The goal is a crystal with an electronic permittivity of 5.324, within 0.100, from a pool of 10 crystals that contain oxygen. Calculations with PBEsol, run in VASP 6.6.1, check the candidates one by one. Earlier calculations supply one number per candidate, the band gap:

```
candidate   structure  band gap (eV)
LiYO2        I4_1/amd          4.312
ScAgO2       P6_3/mmc          2.238
SrHfO3           P4mm          3.690
TiGe2O6          C222          4.097
GaCuO2       P6_3/mmc          0.951
AlNO4            P2_1          5.456
B2O3           P3_121          6.337
SrTi2SnO6        P4mm          1.242
Ba4S3O          Pm-3m          1.460
CaLaTiAlO6      F-43m          2.869
```

Earlier results for crystals that contain oxygen show that those with a larger band gap mostly have a lower electronic permittivity. This guides the choice of the next candidate.

We begin with LiYO2. Its electronic permittivity comes out as 3.843.

That is too low, so the next candidate should have a smaller band gap: ScAgO2, at 2.238 eV. It gives 6.072.

The last two results, taken along a straight line, suggest a band gap of about 2.934 eV. Among the remaining candidates, CaLaTiAlO6 with 2.869 eV lies closest. Its result is 5.256.

That matches the target of 5.324 within the tolerance, so the search ends with this crystal.